Search among films with (11-20) faces that contain oxygen for a target electron affinity

Target: an electron affinity of 2.221 eV, within 0.100 eV. Candidates: 12 films with (11-20) faces that contain oxygen. Each is calculated in turn with LAK in VASP 6.6.1. The calculations use structures relaxed beforehand with PBEsol. Known band gap, taken from earlier calculations, per candidate:

| candidate | crystal structure | film | band gap (eV) |
|---|---|---|---|
| MgO(11-20) | P6_3/mmc | 5.2 Å | 3.46 |
| LiCoO2(11-20) | R-3m | 5.6 Å | 0.61 |
| InAgGe2O6(11-20) | R-3 | 10.4 Å | 1.73 |
| Rb3Sr3C3S2O7F3(11-20) | – | 8 Å, S at the surface | 3.48 |
| MgTiBi2O6(11-20) | R-3 | 11.3 Å | 2.40 |
| Y2ScAlO6(11-20) | P-6m2 | 7.0 Å | 3.67 |
| AlGaO3(11-20) | R3c | 9.8 Å | 2.90 |
| RbSrCO3F(11-20) | – | 8 Å, O at the surface | 4.05 |
| LaYO3(11-20) | P3m1 | 7.6 Å | 3.23 |
| CsInO2(11-20) | P6_3/mmc | 8.5 Å | 2.08 |
| InAgO2(11-20) | R-3m | 9.9 Å | 0.91 |
| Rb3Sr3Se2C3O7F3(11-20) | – | 8 Å, Se at the surface | 3.05 |

For films with (11-20) faces that contain oxygen, earlier results indicate that the electron affinity is mostly smaller where the band gap is larger. The search uses this to decide which candidate to try.

First candidate: RbSrCO3F(11-20), with 1.604 eV. Too low, so the search moves to a smaller band gap. Y2ScAlO6(11-20) has 3.67 eV and gives 1.741 eV. A linear estimate from the last two results gives a band gap of about 2.34 eV. The nearest candidate left is MgTiBi2O6(11-20) (2.40 eV). Result: 3.503 eV. By a straight line through the two latest results, the target lies near a band gap of 3.32 eV. LaYO3(11-20) is closest among the rest, at 3.23 eV, and gives 1.193 eV. The last two results, joined by a straight line, point to a band gap of about 2.86 eV. AlGaO3(11-20), at 2.90 eV, is the closest left. It gives 4.540 eV. A straight line through the last two results puts the target at a band gap of about 3.13 eV. Of the candidates left, Rb3Sr3Se2C3O7F3(11-20) comes nearest, with 3.05 eV. It gives 2.219 eV. This is the crystal searched for. The search ends.